## Finding the shear strain between [110] and [001] that gives ZnS (zinc blende) the wanted band gap

At which shear strain between [110] and [001] does the band gap of ZnS (zinc blende) come to 2.23 eV, within 0.01 eV? Calculations with WC in SIESTA answer this. Runs are possible at 0, +1.5, +3 and +4.5 % and at no other setting.

We start at 0 %, which gives 2.27 eV.

The starting setting sat at the edge of what is available, and the value it produced is too high. That leaves only settings on one side. Running +1.5 % next gives 2.23 eV.

The run at +1.5 %, with 2.23 eV, meets the target of 2.23 eV. This took two runs in total.